Take 10 crystals that contain titanium. We're looking for a volume per atom of 15.419 Å³, to within 0.200 Å³. We compute one candidate at a time, with CHGNet 0.3.0 in the chgnet package.

For each candidate we already know the mean atomic mass. Here it is:

```
candidate   structure  mean atomic mass (u)
HfTi2VO8         Cmmm                    38
Ti2FeRuO6          R3                    35
TiO2             Pbca                    27
BaSrTi2O6      P4/mmm                    42
HfTiPb2O6        I4mm                    74
Ti3MoCN          Imm2                    44
PbTiO3           Amm2                    61
HfTiSn2O6      P4/mmm                    56
Ti6O            P-31m                    43
TiPt3      Cu3Au type                   158
```

Here is a useful trend. Among crystals that contain titanium, when the mean atomic mass is higher, the volume per atom is mostly larger too. Earlier results show this. We follow it. We start with HfTi2VO8. Its volume per atom comes out at 11.093 Å³. Below target. Next is TiPt3, whose mean atomic mass is higher, at 158 u. We get 15.428 Å³. That is close enough to 15.419 Å³. We are done after two runs.